Among 13 films that contain tantalum, one with a density of states near the Fermi level of 0.59 states/eV per atom, within 0.03 states/eV per atom, was sought by calculating candidates in sequence with the unnamed plane-wave code and PBEsol.

For each candidate, the mean nearest-neighbour distance was already available from earlier calculations. These values are as follows.

\begin{tabular}{lrrr}
\hline
candidate & crystal structure & film & mean nearest-neighbour distance (Å) \\
\hline
Ta2VC3(010) & Immm & 10.9 Å & 2.1099 \\
TaNbRu2(110) & P4/mmm & 4.3 Å & 2.5953 \\
HfTaNbC3(11-20) & P3m1 & 4.8 Å & 2.1624 \\
TaNb2VRu4(010) & – & 12 Å, V at the surface & 2.5563 \\
Ta8Co(110) & I4/mmm & 20.3 Å & 2.7279 \\
Ti3Ta2Mo5(010) & – & 12 Å, Ta at the surface & 2.6799 \\
TaAlCo2(110) & Heusler & 4.2 Å & 2.3970 \\
Ta2BP(11-20) & R-3m & 5.0 Å & 2.2823 \\
TaNb3Ru4(010) & Cmmm & 17.8 Å & 2.6294 \\
TaAl5Rh4(110) & P4/mmm & 6.2 Å & 2.5425 \\
TaNbC2(10-10) & P-3m1 & 10.8 Å & 2.1920 \\
TaAsP(010) & C2/m & 8.3 Å & 2.4362 \\
TaC(110) & rock salt & 14.1 Å & 2.1731 \\
\hline
\end{tabular}

The choice was guided by earlier results for films that contain tantalum, in which a larger mean nearest-neighbour distance mostly came with a higher density of states near the Fermi level.

1. A first calculation for TaNbRu2(110) gave 0.99 states/eV per atom.
2. With the result too high, a smaller mean nearest-neighbour distance was called for, and Ta2BP(11-20) (2.2823 Å) came next, giving 0.60 states/eV per atom.

That places the crystal within the tolerance, and the search among the candidates ended there.